**Searching crystals of space group C2 for a given maximum atomic spin moment**

Which of these 9 crystals of space group C2 reaches a maximum atomic spin moment of 2.2 μB, within 0.1 μB? We find out by running PBEsol in the unnamed plane-wave code on one candidate after another.

Earlier calculations give us the volume per atom of every candidate, listed below.

```
candidate   volume per atom (Å³)
FeNi                        10.8
V6O7F5                      10.5
Li4VCO6                      9.6
FePdSnPb3                   21.6
FePdSn3Pb                   20.1
LiVP3HO10                   14.7
LiNiP2O7                     9.9
K4MoCO6                     16.7
GaFe2AgTe4                  27.5
```

Earlier results give a guide for crystals of space group C2: when the volume per atom is larger, the maximum atomic spin moment is mostly larger as well.

Our first calculation, for LiNiP2O7, gives 0.8 μB. Below the target, so we choose FePdSn3Pb, whose volume per atom of 20.1 Å³ is larger, and obtain 1.9 μB. The last two results, joined by a straight line, suggest a volume per atom of about 22.9 Å³. Nearest among the rest is FePdSnPb3 with 21.6 Å³, and it comes out at 2.5 μB. Let's close this search. Our rule and the runs so far tell us the right crystal should sit between 20.1 Å³ and 21.6 Å³ in volume per atom. There is no remaining candidate in that interval. Of everything we computed, FePdSnPb3 came closest, with 2.5 μB.